## Tuning the band gap of ScIn3O6 (R3) by share of In replaced by Ga

We search for the share of In replaced by Ga that brings the band gap of ScIn3O6 (R3) to 2.79 eV, with a tolerance of 0.10 eV. Each run uses WC in SIESTA 5.4.2. The calculations can be set up for the following settings and no others: 0, 33.3, 66.7 and 100 %.

The first run, at 66.7 %, gives 2.60 eV. The result falls short of the target. A second run at 33.3 % is needed to see the trend, and it yields 2.17 eV. The result moved away from the target, so we switch to 100 % on the other side and get 3.11 eV. The target of 2.79 eV falls between the results for 66.7 % and 100 %. These are neighbouring settings, and no setting between them is available. Neither result is close enough. The nearest is 66.7 %, with 2.60 eV, and a straight line between the two results reaches the target at roughly 79 %.